## Reaching a target energy above the undeformed crystal in SnO2 (rutile) by varying the uniaxial strain along z

To find the uniaxial strain along z at which SnO2 (rutile) has an energy above the undeformed crystal of 8.8 meV/atom, within 0.7 meV/atom, a series of PBEsol calculations was run in the unnamed code. Runs can be performed at -3, -2.4, -1.8, -1.2 and -0.6 %, and at no settings in between.

The search begins at -1.2 %, with a result of 2.3 meV/atom. At this point the result is too low. It is known that the energy rises as the crystal is deformed further. This points the search toward -2.4 %, where the value is 9.3 meV/atom. This meets the target of 8.8 meV/atom within the tolerance, so the search stops after two runs.